# Searching crystals that contain aluminium for a crystal with a target minimum direct gap

Among 10 crystals that contain aluminium, I searched for one whose minimum direct gap is 0.504 eV to within 0.100 eV. Each candidate was calculated separately with revTPSS in VASP 6.6.1. The crystal structures were relaxed beforehand with PBE.

The candidates and their known mean atomic mass are as follows.

\begin{tabular}{lr}
\hline
candidate & mean atomic mass (u) \\
\hline
AlN (wurtzite) & 20.5 \\
GaAl3N4 (P3m1) & 25.8 \\
AlGaSbAs (R3m) & 73.3 \\
LuSc3Al2Ga2O12 (R3) & 34.8 \\
YAlGa2N4 (Pm) & 38.9 \\
AlGa2Sb3 (Imm2) & 88.6 \\
Al3Ga2AsP4 (R3m) & 41.9 \\
Ga3AlN4 (Pm) & 36.5 \\
SrTiAl2O6 (Imm2) & 28.5 \\
AlAs (zinc blende) & 51.0 \\
\hline
\end{tabular}

Earlier results for crystals that contain aluminium show that those with a higher mean atomic mass mostly have a smaller minimum direct gap. I use this to guide the choice. My first calculation was for SrTiAl2O6. It gave 2.222 eV. To bring the value down, I picked AlAs, with a higher mean atomic mass (51.0 u), and got 2.069 eV. Since the value exceeds the target, I took AlGaSbAs, whose mean atomic mass is higher at 73.3 u. The result was 0.456 eV. With this result inside the tolerance, I have found the crystal, after three runs.